Finding the biaxial strain in the (0001) plane at which Ge (P6_3/mmc) reaches a chosen density

In this exercise we ask at which biaxial strain in the (0001) plane the density of Ge (P6_3/mmc) reaches 4.739 g/cm³, within 0.020 g/cm³. We answer the question with rev-vdW-DF2 calculations in VASP 6.6.1. The set of possible settings is fixed: runs can be made at 0, +1.2, +2.4 and +3.6 %, but not at any other value.

Our first run is at 0 %, and it comes out at 5.045 g/cm³. Our current result is too high, and we know that stretching a crystal usually lowers its density. This tells us which side of the range to search, and the next run, with +2.4 %, gives 4.840 g/cm³. A straight line through the last two runs reaches the target at about +3.6 %. The nearest available setting is +3.6 %, and it gives 4.744 g/cm³. Since the value now falls within the tolerance, no further runs are needed, and the search finishes after three runs.